This brief looks for the biaxial strain in the (010) plane at which CoPt3Si3Ge (Pm) has a strain normal to the plane of 1.3 %, to within 0.3 %. The calculations use vdW-DF-cx and are run with SIESTA. For reference, the available settings are -2, -1, +1 and +2 %, and no others.

At +2 %, the first calculation yields -2.5 %. The value so far is too low. Since a crystal that is stretched in a plane usually gets thinner across it, the next run moves to +1 %, which gives -1.2 %. From the last two runs, a linear estimate gives roughly -0.9 %. The next run is at -1 %, the nearest available setting, with a result of 1.3 %. The value is now close enough to 1.3 %, and the search ends after three runs.